The aim of this search is to find the strain along [001] under uniaxial stress at which the density of WSnO5 (Pm) reaches 6.514 g/cm³, within 0.009 g/cm³. Each setting is checked by a calculation with PBE in VASP. Runs are possible only at the following settings: -3.6, -2.4, -1.2 and 0 %.

The first run, at 0 %, gives 6.452 g/cm³. The value obtained so far is too low. Because stretching a crystal usually lowers its density, the search moves to -2.4 %, which gives 6.565 g/cm³. A straight line through the last two runs reaches the target at about -1.3 %. The nearest available setting is -1.2 %, which gives 6.509 g/cm³. With this, the target of 6.514 g/cm³ is met within the tolerance, and no further runs are needed.